### Adjustment of pressure to set the change in volume per atom of TiTaSi3Ge (C2)

The change in volume per atom of TiTaSi3Ge (C2) was to be brought to −2.57 %, within 0.10 %, by choice of the pressure. The runs used PBEsol in VASP. No runs were possible between or beyond the listed settings, which were 1.5, 3, 4.5 and 6 GPa.

At 1.5 GPa, the first run gave −0.89 %. After the first run at an extreme setting gave a value that was too high, the search was limited to settings on one side. The result for 4.5 GPa was −2.55 %. That met the target of −2.57 % within the tolerance, so the search stopped.